Locating a desired surface energy among films with (11-20) faces that contain sulfur

Calculations with LDA in SIESTA, performed for one candidate at a time, were used to find which of 10 films with (11-20) faces that contain sulfur has a surface energy of 0.47 J/m², within 0.01 J/m².

Below, the candidates are listed together with their mean nearest-neighbour distance, taken from earlier calculations.

| candidate | crystal structure | film | mean nearest-neighbour distance (Å) |
|---|---|---|---|
| CdHgS2(11-20) | R3m | 6.2 Å | 2.466 |
| TiS(11-20) | WC type | 6.4 Å | 2.384 |
| NiS(11-20) | NiAs type | 3.4 Å | 2.203 |
| Ge2TeS(11-20) | R3m | 6.0 Å | 2.500 |
| CdHgSeS(11-20) | R3m | 6.4 Å | 2.511 |
| MgSnCS(11-20) | R3m | 3.8 Å | 2.140 |
| Li2S(11-20) | P6_3/mmc | 9.7 Å | 2.295 |
| Zn2SeS(11-20) | R3m | 5.9 Å | 2.304 |
| MgZnSeS(11-20) | P3m1 | 4.0 Å | 2.325 |
| MgCdTeS(11-20) | R3m | 8.6 Å | 2.506 |

In earlier results for films with (11-20) faces that contain sulfur, those with a larger mean nearest-neighbour distance were mostly found to have a lower surface energy, and the candidates were selected accordingly.

Starting with Ge2TeS(11-20), we obtain a surface energy of 0.56 J/m². Next, CdHgSeS(11-20) was chosen for its larger mean nearest-neighbour distance of 2.511 Å, since the previous value was too high. It yields 0.47 J/m². The search among crystals stopped here, with the sought crystal identified after two runs.